### Finding the biaxial strain in the (001) plane that gives K2MgH4 (I4/mmm) the wanted static permittivity

For K2MgH4 (I4/mmm), the biaxial strain in the (001) plane is varied until the static permittivity is 8.1 within 0.1. Each run is a PBEsol calculation in the unnamed code. Calculations are available at 0, +1.2, +2.4 and +3.6 % and at no other settings.

First run at +2.4 % gives 8.5.

The value is above the target. A single run says nothing about direction, so +3.6 % is tried as well and gives 9.1.

By a straight line through the last two points, the target lies at about +1.6 %. The run at +1.2 %, the closest setting available, gives 8.1.

Close enough to 8.1, and the search stops here.

Table of these runs, chronological:

```
strain (%),static relative permittivity
2.4,8.5
3.6,9.1
1.2,8.1
```